### A search over pressure for a chosen volume per atom of CaZrO3 (cubic perovskite)

Calculations with LDA in GPAW were used to determine at which pressure the volume per atom of CaZrO3 (cubic perovskite) came to 13.270 Å³, within 0.020 Å³. The calculations were restricted to the settings 0, 1.5, 3 and 4.5 GPa, and no other values were accessible.

A first run was made at 3 GPa and gave 13.064 Å³.

At this stage the result was too low. It is known that pressure lowers the volume per atom, so the search moved to 0 GPa. There the value was 13.279 Å³.

That value was close enough to 13.270 Å³, and no further runs were made. In total the search took two runs.